The aim is to find the uniaxial strain along z at which the volume per atom of W (bcc) comes to 15.65 Å³, within 0.03 Å³. Calculations with LDA in the unnamed plane-wave code are used for this. Runs may be made at -3, -2.5, -2, -1.5, -1, -0.5, 0, +0.5, +1, +1.5, +2, +2.5 and +3 %. No other settings are possible.

The first run, at 0 %, gives 15.41 Å³. It is known that stretching a crystal usually gives it more volume. With the current value too low, this points to +1.5 % as the next setting, which gives 15.64 Å³. The target is 15.65 Å³, and this result falls within the tolerance. The search ends after two runs.